Among 11 crystals that contain gallium, one with a Debye temperature of 447.46 K, within 10.00 K, is sought. Candidates are calculated one at a time with PET-OMat-S+D3(BJ) in UPET. The candidates and their known mean atomic mass are these:

\begin{tabular}{lrr}
\hline
candidate & structure & mean atomic mass (u) \\
\hline
ZnGa4CdSe8 & C2 & 77.7 \\
GaN & wurtzite & 41.9 \\
Al6GaAs7 & I-4m2 & 54.0 \\
Ga4In3Sb7 & R3m & 105.4 \\
Ga3AsP2 & Imm2 & 57.7 \\
AlGa4P5 & R3m & 46.1 \\
Y2ScGaN4 & C2/m & 43.6 \\
GaAuTe2 & I-42d & 130.5 \\
AlGaIn3AsP4 & Cm & 64.0 \\
NbGaO4 & I-4m2 & 37.8 \\
AlGa4InSb6 & R3 & 95.9 \\
\hline
\end{tabular}

Among crystals that contain gallium, a higher mean atomic mass has mostly come with a lower Debye temperature in earlier results, which guides the selection.

The calculation for GaN, taken first, yields 638.66 K. Too high. Moving to a higher mean atomic mass, the next candidate is ZnGa4CdSe8 (77.7 u), which gives 238.68 K. A linear estimate from the last two results places the target near a mean atomic mass of 59.0 u. The closest remaining candidate is Ga3AsP2 (57.7 u), which gives 381.95 K. The last two results, joined by a straight line, point to a mean atomic mass of about 48.6 u. Of the remaining crystals, AlGa4P5, with 46.1 u, is closest and gives 441.36 K. This crystal matches the target, and the search ends here.